At which share of Nb replaced by V does the shear modulus of NbB2 (P6/mmm) reach 234 GPa, within 2 GPa? This section answers the question with PET-OMAD-S calculations in UPET. Calculations are available only at 0, 33.3, 66.7 and 100 %.

At 0 %, the starting point, the value is 184 GPa. A value that is too low at the extreme setting of the range leaves only one direction open. The search continued with 66.7 % and obtained 202 GPa.

The result approached the target but did not reach it. A further step to 100 % gives 234 GPa. With this result inside the tolerance, the search is complete.